At what strain along [100] under uniaxial stress does the mean nearest-neighbour distance of Si2GeC (Cm) reach 2.009 Å, within 0.001 Å? Calculations with PBEsol in VASP are used to answer this. Calculations are available at the following settings only: -2.4, -1.2, 0, +1.2 and +2.4 %.

The initial run is made at 0 % and gives 2.018 Å. The last value was too high, and stretching a crystal usually moves its atoms apart. Accordingly, -2.4 % is tried next and yields 2.009 Å. The setting -2.4 % gives 2.009 Å, which meets the target. In all, two runs were needed.